**Worked example: which uniaxial strain along z yields the wanted volume per atom for TlBr (CsCl type)**

Problem: at which uniaxial strain along z does the volume per atom of TlBr (CsCl type) reach 29.42 Å³, within 0.06 Å³? We answer this with calculations using PBEsol in the unnamed plane-wave code. Runs are possible only at the settings -2.5, -2, -0.5, 0, +0.5, +1, +1.5, +2, +2.5 and +3 %.

We begin at +1.5 %. The result is 30.44 Å³. We have a value that is too high. It is known that stretching a crystal usually gives it more volume. That points the search toward 0 %. With 0 % we obtain 29.99 Å³. From the last two points, a straight line predicts the target at roughly -1.90 %. We choose -2 %, which is closest. The result is 29.39 Å³. This lies within the tolerance, so we are done.

The table below lists all runs described above. They appear in the order in which they were made.

```
strain (%),volume per atom (Å³)
1.5,30.44
0,29.99
-2,29.39
```